Let's find which of 10 crystals that contain bromine reaches a density of 5.220 g/cm³, within 0.100 g/cm³. The density of each candidate comes from PBE in GPAW, one at a time. For each candidate the mean atomic mass is already available, as listed below.

| candidate | mean atomic mass (u) |
|---|---|
| Cd2BiBr (P-6m2) | 128 |
| CdBiS2Br (C2/m) | 93 |
| Na3AuBr4 (I4/mmm) | 73 |
| TaBrO2 (P4/mmm) | 73 |
| Cs2CaSnBr6 (P4/mmm) | 90 |
| K4P3Br3 (Cm) | 49 |
| KHgBr3 (R-3c) | 96 |
| K3PBr6 (Fm-3m) | 63 |
| Cs2Sn2IBrCl4 (P4/mmm) | 85 |
| K2IBr (P4/mmm) | 71 |

The choice is guided by earlier results for crystals that contain bromine, in which a higher mean atomic mass mostly came with a higher density. First we calculate Cs2Sn2IBrCl4. The result is 3.648 g/cm³. Since that's too low, we look for a higher mean atomic mass. For KHgBr3 the mean atomic mass is 96 u, and the result is 4.678 g/cm³. The result is below the target, so we pick a crystal with a higher mean atomic mass, namely Cd2BiBr at 128 u, and get 6.984 g/cm³. So where does that leave us? Going by the results so far and the rule we used to steer the search, the crystal we want should have a mean atomic mass somewhere between 96 u and 128 u. None of the candidates we haven't tried yet falls in that window. The closest we got was KHgBr3, at 4.678 g/cm³, so after three runs this is where the search ends without a match.